**Looking through crystals of space group Pm for a given volume per atom**

Which of these 10 crystals of space group Pm has a volume per atom of 18.56 Å³, within 0.40 Å³? We find out by running PBEsol in VASP on one candidate at a time.

We start with what we have, the mean atomic mass of every candidate:

| candidate | mean atomic mass (u) |
|---|---|
| Ta5Pt3Si8 | 107.17 |
| ZnCd3Sn2O8 | 54.86 |
| Si5Ge3PbC3 | 50.13 |
| Ti2W2Si3Ge | 77.54 |
| TiCrPC | 35.71 |
| GeSnS2 | 63.86 |
| Zr4GeAs7 | 80.17 |
| GeSn | 95.67 |
| Si5SnN8 | 26.51 |
| Ga6SbAsP4 | 61.58 |

Here the mean atomic mass helps us. For crystals of space group Pm, earlier results show that a higher mean atomic mass mostly means a larger volume per atom, so we pick candidates accordingly.

We start with Ti2W2Si3Ge, and its volume per atom comes out at 14.84 Å³.

That is too low, so we pick a crystal with a higher mean atomic mass: GeSn, at 95.67 u, which gives 28.54 Å³.

A straight line through the last two results puts the target at a mean atomic mass of about 82.46 u. Of the crystals left, Zr4GeAs7 comes nearest, at 80.17 u, and gives 18.58 Å³.

So this is the crystal we are looking for, and we stop after three runs.